## Which strain along [010] under uniaxial stress gives Mg3Zn5Se4S4 (Pm) the wanted transverse strain

For Mg3Zn5Se4S4 (Pm), we vary the strain along [010] under uniaxial stress and calculate the transverse strain with PBEsol in VASP 6.6.1 until it meets 0.48 %, within 0.05 %. The search is limited to the settings -1.5, -0.75, +0.75 and +1.5 %.

The first run, at −0.75 %, gives 0.24 %. Because a crystal that is stretched in one direction usually shrinks across it, a result that is too low points to −1.5 % as the next setting. That run gives 0.46 %. This value falls within the tolerance, and the search concludes.